The question was which of 11 crystals that contain rhodium had a density of states near the Fermi level of 0.40 states/eV per atom, within 0.05 states/eV per atom. We calculated the density of states near the Fermi level one candidate at a time, with WC in FLEUR. All the crystal structures had been relaxed beforehand with PBEsol, and those were the structures the calculations used. We already had the mean atomic mass for each candidate, as the table below shows.

\begin{tabular}{lr}
\hline
candidate & mean atomic mass (u) \\
\hline
Al4Rh (I4/m) & 42.17 \\
TiRh (WC type) & 75.39 \\
Al3CoNiRh (P3m1) & 50.25 \\
Al4Rh3 (Cm) & 59.52 \\
PtRh (I4\_1/amd) & 149.00 \\
Ni4Rh (R-3m) & 67.54 \\
ZnRh (CsCl type) & 84.14 \\
RhPb (CsCl type) & 155.06 \\
LaRhGe3 (I4mm) & 91.94 \\
AuRh3 (Cu3Au type) & 126.43 \\
AlRh (NiAs type) & 64.95 \\
\hline
\end{tabular}

We relied on a trend from earlier results for crystals that contain rhodium: a higher mean atomic mass mostly came with a higher density of states near the Fermi level. The search began with Ni4Rh, at 1.63 states/eV per atom. That was too high, so the next crystal had a lower mean atomic mass. It was Al4Rh, with 42.17 u, and it gave 0.36 states/eV per atom. Al4Rh came out at 0.36 states/eV per atom, which met the target of 0.40 states/eV per atom. It had taken two runs.